A target ionisation energy among films that contain aluminium

Here's a search through 10 films that contain aluminium for an ionisation energy of 6.004 eV (tolerance 0.050 eV). Each ionisation energy is a PBE0@PBE calculation in GPAW, done one candidate at a time. Structural relaxation was done separately, with r2SCAN, before any of these values were calculated. The table below lists the band gap of each candidate, as known from earlier calculations.

| candidate | crystal structure | film | band gap (eV) |
|---|---|---|---|
| AlGaIn2P4(010) | Cm | 10.1 Å | 2.429 |
| InAlSb2(11-20) | P3m1 | 4.5 Å | 2.729 |
| Al2Se3(010) | Cc | 13.4 Å | 3.601 |
| Ga3AlN4(010) | Cm | 4.7 Å | 3.389 |
| Al2GaAs3(11-20) | P3m1 | 8.0 Å | 2.455 |
| Al4As3P(010) | Cm | 7.9 Å | 3.149 |
| Cs3AlF6(110) | Fm-3m | 13.0 Å | 7.666 |
| Al2GaSb2As(010) | Imm2 | 19.1 Å | 1.765 |
| AlGa4InN6(010) | Cm | 14.7 Å | 3.579 |
| Al2BAsP2(100) | Imm2 | 5.5 Å | 1.586 |

Looking at earlier results for films that contain aluminium, those with a larger band gap tend to have a higher ionisation energy. I used that to pick candidates.

Ga3AlN4(010) comes first, at 6.716 eV.

Since the result is above the target, I picked a crystal with a smaller band gap, Al2GaSb2As(010) with 1.765 eV, and got 5.486 eV.

A straight line through the last two results puts the target at a band gap of about 2.449 eV. Of the candidates left, Al2GaAs3(11-20) is closest (2.455 eV), and it gives 6.006 eV.

This one meets the target of 6.004 eV, so the search ends here after three runs.